The question is at which biaxial strain in the (100) plane the density of CuSbS2 (Pnma) comes to 5.34 g/cm³ to within 0.02 g/cm³. It is answered by calculations with PET-OMat-S+D3(BJ) in UPET. Calculations can be carried out at the following settings only: -2.4, -1.2, 0, +1.2 and +2.4 %.

First setting: 0 %. Result: 5.16 g/cm³.

At this stage the result is too low, and stretching a crystal usually lowers its density. Setting -1.2 % is therefore run next. It gives 5.25 g/cm³.

Estimate (straight line through the last two runs): about -2.4 %. Next run at -2.4 %, nearest available. Result: 5.33 g/cm³.

This meets the target of 5.34 g/cm³ within the tolerance, and the search stops here.